**A search among crystals of space group Pm that contain sulfur for a chosen effective hole mass**

This search looks among 11 crystals of space group Pm that contain sulfur for an effective hole mass of 0.19 mₑ within 0.03 mₑ. Candidates are taken one by one, and each is calculated with PBE in GPAW 26.7.0. The atomic positions and cell shapes had already been relaxed with PBEsol, not with the method used for these calculations. The following table collects the band gap of the candidates, as obtained in earlier calculations.

| candidate | band gap (eV) |
|---|---|
| In4SeS3 | 0.75 |
| Zn6Cd2TeSeS6 | 0.66 |
| MgMnCd2S4 | 0.98 |
| ZnCdHg2S4 | 0.45 |
| Cd4TeSeS2 | 0.32 |
| Ga4SeS3 | 1.74 |
| Cd2SeS | 0.81 |
| AlGaIn2SeS3 | 1.22 |
| Al4SeS3 | 1.87 |
| Zn6Be2TeSeS6 | 1.03 |
| Ag6AsPS8 | 0.58 |

The choice is guided by earlier results for crystals of space group Pm that contain sulfur, in which a larger band gap mostly goes with a larger effective hole mass.

The first candidate is Ag6AsPS8, and its effective hole mass comes out as 0.86 mₑ. The result lies above the target, so we pick Cd4TeSeS2, whose band gap of 0.32 eV is smaller. Its result is 0.19 mₑ. The target is met by Cd4TeSeS2, at 0.19 mₑ.